## On finding a specified shear modulus among crystals that contain lithium

The target is a shear modulus of 41 GPa, with a tolerance of 2 GPa, and the candidates are 10 crystals that contain lithium. Their shear modulus is calculated individually with SevenNet-l3i5 in SevenNet 0.13.0. The formation energy of each candidate is known from earlier calculations and is listed in the following table.

| candidate | formation energy (eV/atom) |
|---|---|
| Sr3LiNbO6 (R-3c) | −2.724 |
| LiZnAs (half-Heusler) | −0.531 |
| NaLi2Sb (Heusler) | −0.576 |
| LiMn4CuS8 (F-43m) | −0.649 |
| Li3Ag (P6_3/mmc) | −0.156 |
| LiIn3P2Te2 (P-4m2) | −0.436 |
| LiHf2BiO6 (R3) | −2.700 |
| Li4VMnCo2P4 (I-42m) | −0.674 |
| LiInSnO4 (Pmc2_1) | −1.722 |
| Li2TaNbO6 (R3) | −2.591 |

The selection relies on a trend found earlier for crystals that contain lithium: a higher formation energy mostly accompanies a lower shear modulus.

For LiIn3P2Te2, the first candidate, the calculation gives 18 GPa. This is too low, so a crystal with a lower formation energy is taken next: LiInSnO4, with a formation energy of −1.722 eV/atom. It gives 52 GPa. Being above the target, the result points to a crystal with a higher formation energy. For Li4VMnCo2P4, with −0.674 eV/atom, the calculation gives 41 GPa. This is the crystal that was looked for, and the search stops here.